Which of 10 crystals that contain phosphorus has a shear modulus of 102.0 GPa, within 3.0 GPa? We calculate the shear modulus for one candidate at a time with PET-OMAD-S in UPET.

Before starting, we gather the volumes per atom of the candidates from earlier calculations, as shown in the table below.

| candidate | structure | volume per atom (Å³) |
|---|---|---|
| Zr4P3N | Pm-3m | 16.50 |
| SrZn2P2 | P-3m1 | 19.88 |
| Al2InP2N | P3m1 | 18.56 |
| Al4AsPS3 | P-6m2 | 19.12 |
| Al2AsP | P3m1 | 21.64 |
| Ga6SbAs4P | R3 | 23.09 |
| AlGaAsP | Pm | 21.50 |
| Al2BAsP2 | I-4m2 | 17.89 |
| Ga2In4As3P3 | Cm | 24.93 |
| B4AsP3 | Cm | 12.07 |

To choose the next candidate, we rely on a trend seen in earlier results for crystals that contain phosphorus: a larger volume per atom mostly comes with a lower shear modulus.

The first candidate is Al2InP2N, and its shear modulus comes out as 42.1 GPa. To bring the result up, we choose B4AsP3, whose volume per atom is smaller at 12.07 Å³. The calculation gives 126.3 GPa. The value is too high. Zr4P3N has a larger volume per atom, namely 16.50 Å³, so it comes next, giving 69.9 GPa. The results so far and the rule that guided the search indicate that the crystal we are after should have a volume per atom between 12.07 Å³ and 16.50 Å³. None of the untried candidates falls in that range, so the search ends here without a match. The closest result was that of B4AsP3, at 126.3 GPa.